Dependence of the minimum direct gap of WS2 (single layer) on biaxial strain in its plane

Calculations with r2SCAN in GPAW are used to locate the biaxial strain in its plane at which the minimum direct gap of WS2 (single layer) equals 2.03 eV to within 0.02 eV. Runs are available only at -0.8, 0, +0.8 and +1.6 %.

We begin at 0 % and obtain 1.92 eV. The result is below the target. To learn the direction, a run at +1.6 % follows, which gives 1.72 eV.

A straight line through the last two runs reaches the target at about -0.88 %. The nearest available setting, -0.8 %, gives 2.04 eV. This meets the target of 2.03 eV within the allowed deviation. No further runs are needed.